**Which of the aluminium vacancies in crystals that contain arsenic has the wanted defect formation energy**

We look for a crystal among 9 aluminium vacancies in crystals that contain arsenic with a defect formation energy of 3.7 eV. A deviation of up to 0.1 eV is accepted. Each candidate is calculated separately with UPET at the PET-OMAD-S level.

The maximum shift of a host atom of every candidate is already known from earlier calculations. Here they are.

| candidate | crystal structure | defect | max. shift of a host atom (Å) |
|---|---|---|---|
| Al4Ga2As5P | P3m1 | Al vacancy (site 4 of 4), cell of 35 atoms | 0.24 |
| Al3SbAs2 | P3m1 | Al vacancy (next to 4 As), cell of 23 atoms | 0.33 |
| Al3In3Sb5As | Pm | Al vacancy (next to 4 Sb), cell of 23 atoms | 0.82 |
| AlBSbAs | P1 | Al vacancy (site 3 of 4), cell of 47 atoms | 0.62 |
| AlIn2As2N | Imm2 | Al vacancy, cell of 29 atoms | 0.68 |
| GaAl3As4 | Cm | Al vacancy (site 3 of 3), cell of 31 atoms | 0.29 |
| CaAl2InAs | P3m1 | Al vacancy (4-fold site), cell of 29 atoms | 0.59 |
| Ga3AlAs4 | I222 | Al vacancy, +0.5% biaxial strain in the (100) plane, cell of 31 atoms | 0.22 |
| AlInSbAs | Pmm2 | Al vacancy, cell of 31 atoms | 0.52 |

The choice is guided by earlier results for aluminium vacancies in crystals that contain arsenic. They show that a larger maximum shift of a host atom mostly comes with a lower defect formation energy. We start with the Al vacancy in AlIn2As2N. The result is 2.6 eV. Too low. We move to a smaller maximum shift of a host atom and try the Al vacancy in AlInSbAs (0.52 Å). The result is 2.3 eV. The rule of thumb fails for the Al vacancy in AlInSbAs. Its result moved away from the target, so the maximum shift of a host atom is not the whole story. Since the value is too low, we look for a smaller maximum shift of a host atom. The Al vacancy in Al3SbAs2 has 0.33 Å. It gives 3.4 eV. From a linear estimate, the target sits at a maximum shift of a host atom of about 0.28 Å. The Al vacancy in GaAl3As4 (0.29 Å) is the closest candidate left. We get 3.7 eV. The result is close enough to the target. So this crystal is the one we wanted.